Picking one of the crystals of space group Fm-3m by its density

Our candidates are 8 crystals of space group Fm-3m. The goal is a density of 8.26 g/cm³, within 0.09 g/cm³. Each calculation uses r2SCAN+rVV10 in the unnamed code and covers one crystal. We do not need to calculate the mean atomic mass. It is known for all candidates:

| candidate | mean atomic mass (u) |
|---|---|
| Sr2HfSnO6 | 56.84 |
| Sr2TiSnO6 | 43.78 |
| CoSnF6 | 36.45 |
| Sr2HfPbO6 | 65.69 |
| Ba2TaBiO6 | 76.06 |
| Sr2HfGeO6 | 52.24 |
| La2AlFeO6 | 45.66 |
| Ba2TaRuO6 | 65.27 |

Earlier results for crystals of space group Fm-3m show that those with a higher mean atomic mass mostly have a higher density. We use this to guide the choice.

First candidate: La2AlFeO6. Its density is 6.68 g/cm³. The result is too low. We move to a higher mean atomic mass and take Ba2TaRuO6 (65.27 u). It gives 8.21 g/cm³. The search is over after two runs: this crystal is the one we were looking for.